### Identification of a crystal with a given Young's modulus among crystals of space group Pmmm

The question considered here is which of 13 crystals of space group Pmmm has a Young's modulus of 124.51 GPa, within 4.00 GPa. The Young's modulus is calculated for one candidate at a time with SevenNet-0 in SevenNet.

Listed below is the mean nearest-neighbour distance of each candidate, as found in earlier calculations.

```
candidate	mean nearest-neighbour distance (Å)
BaSrZrTiO6	2.19
Fe2Co3Ni3	2.44
Sc2TaNbO8	2.02
Fe2PdPt	2.67
FeCoNiPd	2.53
Mn2PdPt	2.71
Co2NiPt	2.47
MnFe2Ni	2.48
Fe2CoNi5	2.47
Ti2INF2	2.16
MnFeCoPt	2.58
TaNbW2	2.81
AlCuPd2	2.60
```

For crystals of space group Pmmm, previous results indicate that the Young's modulus is mostly lower where the mean nearest-neighbour distance is larger. The choice of the next candidate is based on this trend.

1. The first candidate is Co2NiPt, for which the Young's modulus comes out as 211.38 GPa.
2. Being too high, this result points to a crystal with a larger mean nearest-neighbour distance. The choice falls on TaNbW2 (2.81 Å), which yields 123.62 GPa.

This crystal is the one sought, and the search concludes after two runs.